The task is to find the pressure at which La2AlFeO6 (Fm-3m) has a maximum atomic spin moment of 2.91 μB, to within 0.01 μB. I use HSE06 in VASP for the runs. For the structures, I used the result of a relaxation with r2SCAN done before these runs. Only the following settings can be used for a run: 0, 2.5, 5 and 7.5 GPa.

The first run, at 2.5 GPa, gives 2.89 μB. Too low so far. I need a second point to see the direction, and the run at 5 GPa gives 2.88 μB. That moved away from the target. I turn around and try 0 GPa, which gives 2.91 μB. The value is within the tolerance, which completes the search in three runs.